### Matching a set defect formation energy among point defects in crystals that contain hafnium

Target: a defect formation energy of 1.31 eV, within 0.10 eV, among 11 point defects in crystals that contain hafnium. Calculations run one candidate at a time, with PBEsol in VASP. The candidates, with maximum shift of a host atom as known from earlier calculations:

<table>
<tr><th>candidate</th><th>crystal structure</th><th>defect</th><th>max. shift of a host atom (Å)</th></tr>
<tr><td>ZrHf3O8</td><td>I-42m</td><td>Zr-on-Hf antisite (site 1 of 2), cell of 24 atoms</td><td>0.02</td></tr>
<tr><td>ZrHfC2</td><td>P4/mmm</td><td>Zr-on-Hf antisite, cell of 32 atoms</td><td>0.01</td></tr>
<tr><td>Hf2Ti2CN3</td><td>R-3m</td><td>Ti-on-Hf antisite, cell of 32 atoms</td><td>0.04</td></tr>
<tr><td>HfTi2WO8</td><td>Cmm2</td><td>Ti vacancy (site 1 of 2), cell of 23 atoms</td><td>0.24</td></tr>
<tr><td>Zr2Hf2TiN5</td><td>C2/m</td><td>N vacancy (next to 2 Hf, 1 Ti and 3 Zr), cell of 29 atoms</td><td>0.10</td></tr>
<tr><td>Hf2Ge</td><td>I4/mcm</td><td>Ge vacancy, cell of 23 atoms</td><td>0.05</td></tr>
<tr><td>Hf2Al3</td><td>Fdd2</td><td>Al interstitial, cell of 31 atoms</td><td>0.94</td></tr>
<tr><td>ZrHf3N4</td><td>P4/mmm</td><td>N vacancy (next to 2 Hf and 4 Zr), cell of 31 atoms</td><td>0.06</td></tr>
<tr><td>ZrHf2NbO8</td><td>Amm2</td><td>Hf vacancy, cell of 23 atoms</td><td>1.03</td></tr>
<tr><td>Hf2Al3Cu</td><td>Cm</td><td>Al vacancy (next to 2 Al and 1 Cu), cell of 35 atoms</td><td>0.20</td></tr>
<tr><td>Zr3Hf2Pb</td><td>P-6m2</td><td>Pb vacancy, cell of 23 atoms</td><td>0.46</td></tr>
</table>

Earlier results for point defects in crystals that contain hafnium show that those with a larger maximum shift of a host atom mostly have a higher defect formation energy. This guides the choice. First candidate: the Ti-on-Hf antisite in Hf2Ti2CN3, with a defect formation energy of 0.14 eV. Since the value is too low, the Ti vacancy in HfTi2WO8 is tried next for its larger maximum shift of a host atom of 0.24 Å. It gives 3.79 eV. A straight line through the last two results puts the target at a maximum shift of a host atom of about 0.10 Å. Of those left, the N vacancy in Zr2Hf2TiN5 comes nearest (0.10 Å) and gives 3.52 eV. Since the value is too high, the Ge vacancy in Hf2Ge is tried next for its smaller maximum shift of a host atom of 0.05 Å. It gives 1.31 eV. That matches the target of 1.31 eV within the tolerance. Search done after four runs.